Tuning the density of Mg4Zn3O7 (R-3m) through the biaxial strain in the (0001) plane

The question is at which biaxial strain in the (0001) plane the density of Mg4Zn3O7 (R-3m) reaches 5.10 g/cm³, to within 0.01 g/cm³. Calculations with MACE at the MACE-MPA-0+D3(BJ) level are used to answer it. Calculations are, however, available only at -3, -2, -1 and 0 %, so the answer must be drawn from these settings alone.

The calculation at 0 % returns 5.00 g/cm³. It is known that stretching a crystal usually lowers its density. As the result obtained so far is too low, the search moves accordingly to -2 %, where the value is 5.14 g/cm³. A linear estimate from the last two points places the target near -1.4 %, so the next run is at -1 %, the closest setting available. It gives 5.07 g/cm³. Between the neighbouring settings -2 % and -1 % the result passes through the target of 5.10 g/cm³, but neither setting brings it within the tolerance. The nearest result is that of -1 %, namely 5.07 g/cm³. Interpolating linearly, the target would be reached at approximately -1.4 %.

The runs described above are listed in the table below, in the order in which they were carried out.

| strain (%) | density (g/cm³) |
|---|---|
| 0 | 5.00 |
| -2 | 5.14 |
| -1 | 5.07 |